# Search among crystals of space group Cmmm for a target Young's modulus

The aim was to find which of 12 crystals of space group Cmmm had a Young's modulus of 153.23 GPa, within 10.00 GPa. The Young's modulus was calculated for one candidate at a time with PET-OMAD-S in UPET. Values of the volume per atom were available from earlier calculations for all candidates. They are collected in the table below.

| candidate | volume per atom (Å³) |
|---|---|
| HfW3Si8 | 13.929 |
| Li5Mg3 | 19.890 |
| WSnO4 | 11.909 |
| HfSi2SnO8 | 10.023 |
| NbSi | 15.451 |
| Ti4Al3In | 16.431 |
| Al3Pt5 | 14.378 |
| TaSi | 15.387 |
| Li4BrCl3 | 17.183 |
| Ta5Nb | 17.651 |
| WMoO5 | 17.492 |
| Ta3Nb | 17.645 |

Among crystals of space group Cmmm, a larger volume per atom mostly went with a lower Young's modulus in earlier results, and the search made use of this. The first calculation, for TaSi, gave a Young's modulus of 184.79 GPa. To bring the value down, a larger volume per atom was needed. NbSi, with a volume per atom of 15.451 Å³, came next and gave 176.52 GPa. Being too high, this pointed to a crystal with a larger volume per atom. The choice was Li4BrCl3, with 17.183 Å³, and it gave 53.13 GPa. A linear estimate from the last two results placed the target near a volume per atom of 15.778 Å³. The closest remaining candidate was Ti4Al3In, at 16.431 Å³, which gave 157.03 GPa. The search ended here, since this crystal was the one being looked for.